### Searching crystals that contain niobium for a target mean nearest-neighbour distance

This search asks which of 9 crystals that contain niobium has a mean nearest-neighbour distance of 2.1989 Å, within 0.0300 Å. We calculate the mean nearest-neighbour distance with PBEsol in SIESTA, one candidate at a time.

Below, we list the mean atomic mass that is already known for each candidate.

```
candidate   structure  mean atomic mass (u)
TaNbC2             Cm                    74
NbN           WC type                    53
ZrTa8Nb           P-1                   163
Nb2GeC       P6_3/mmc                    68
NbV2N3            P-6                    39
NbRuGe          P-6m2                    89
TaNbTl6Se8      P-43m                   133
TiNbN2           C2/m                    42
NbAsO4           Cmmm                    39
```

This trend holds for crystals that contain niobium in earlier results: as the mean atomic mass gets higher, the mean nearest-neighbour distance mostly gets larger. It guides which candidate comes next.

1. We start with TaNbTl6Se8, whose mean nearest-neighbour distance comes out as 2.7058 Å.
2. To bring the value down, the next candidate is NbN, with a lower mean atomic mass of 53 u. It gives 2.2206 Å.

This crystal meets the target, and the search ends.